## Screening crystals of space group P4/mmm by maximum zone-centre phonon frequency without LO shift

Among 10 crystals of space group P4/mmm, we look for one with a maximum zone-centre phonon frequency without LO shift of 762 cm⁻¹, to within 30 cm⁻¹. Candidates are calculated one after another with MACE-MPA-0 in MACE. The following table lists the mean atomic mass of the candidates, which is known beforehand.

\begin{tabular}{lr}
\hline
candidate & mean atomic mass (u) \\
\hline
Li2Hf2O5 & 50 \\
Cr2Fe2C & 46 \\
La2GaCu & 103 \\
Ca2HfNbO6 & 45 \\
CdCuO2 & 52 \\
Al4CuIr & 61 \\
NiMoSi2 & 53 \\
Y3Zn2Au & 99 \\
HfAl2PbO6 & 54 \\
YbLaTi2O6 & 50 \\
\hline
\end{tabular}

The choice is guided by earlier results for crystals of space group P4/mmm: in these, a higher mean atomic mass mostly comes with a lower maximum zone-centre phonon frequency without LO shift.

First candidate: Cr2Fe2C, with 663 cm⁻¹. Too low, so a lower mean atomic mass is chosen: Ca2HfNbO6, at 45 u. Result: 737 cm⁻¹. The result is within the tolerance, so this is the crystal that was looked for.